There are 10 films with (110) faces to choose from. The aim is a surface energy of 1.4 J/m², within 0.1 J/m². Candidates are calculated one after the other with CHGNet 0.3.0 in the chgnet package. Earlier calculations give the mean nearest-neighbour distance for every candidate. The following table lists them.

```
candidate     crystal structure    film  mean nearest-neighbour distance (Å)
MnPtSb(110)        half-Heusler   6.6 Å                               2.6543
VMn2Si(110)             Heusler   7.9 Å                               2.3601
GaP(110)            zinc blende   5.8 Å                               2.3429
Co(110)                     fcc   6.1 Å                               2.3880
TiSiGe(110)                F222   6.3 Å                               2.4303
Al3Co(110)               P4/mmm   5.8 Å                               2.5373
LiGaTe2(110)              I-42d   9.1 Å                               2.6101
Cu(110)                     fcc   7.6 Å                               2.4870
Al2CoIr(110)             P4/mmm   8.3 Å                               2.4868
ZnTe(110)           zinc blende  13.1 Å                               2.6383
```

Earlier results suggest a rule that holds for films with (110) faces. Where the mean nearest-neighbour distance is larger, the surface energy is mostly lower. We follow this rule in choosing candidates.

A first calculation, for ZnTe(110), gives a surface energy of 0.1 J/m².

The result lies below the target. We therefore turn to a crystal with a smaller mean nearest-neighbour distance: VMn2Si(110), at 2.3601 Å. Its value is 1.4 J/m².

This crystal meets the requirement, and the search ends.